This search covers 10 crystals of space group C2/m that contain molybdenum. The target is a formation energy of -0.0992 eV/atom, with a tolerance of 0.0200 eV/atom, and I calculate the candidates singly with LDA in GPAW 26.7.0. The table below gives the mean nearest-neighbour distance of each candidate, as known from earlier calculations.

<table>
<tr><th>candidate</th><th>mean nearest-neighbour distance (Å)</th></tr>
<tr><td>WMo3N2</td><td>2.0785</td></tr>
<tr><td>TiMo7</td><td>2.6712</td></tr>
<tr><td>Nb2W3Mo2</td><td>2.7128</td></tr>
<tr><td>Nb2W2Mo</td><td>2.6917</td></tr>
<tr><td>TaMo3N2</td><td>2.0738</td></tr>
<tr><td>NbAl6Mo</td><td>2.6555</td></tr>
<tr><td>TiMo</td><td>2.6339</td></tr>
<tr><td>WMoSi4</td><td>2.5767</td></tr>
<tr><td>TaMo7</td><td>2.6931</td></tr>
<tr><td>NbMo7</td><td>2.6953</td></tr>
</table>

To choose the next candidate, I relied on earlier results for crystals of space group C2/m that contain molybdenum: in these, a larger mean nearest-neighbour distance mostly comes with a higher formation energy.

Starting with Nb2W2Mo, I get -0.0708 eV/atom for the formation energy. Since the result is too high, I moved to TiMo7, whose mean nearest-neighbour distance is smaller at 2.6712 Å. The result is -0.1080 eV/atom. This crystal meets the target of -0.0992 eV/atom, and I stopped the search here.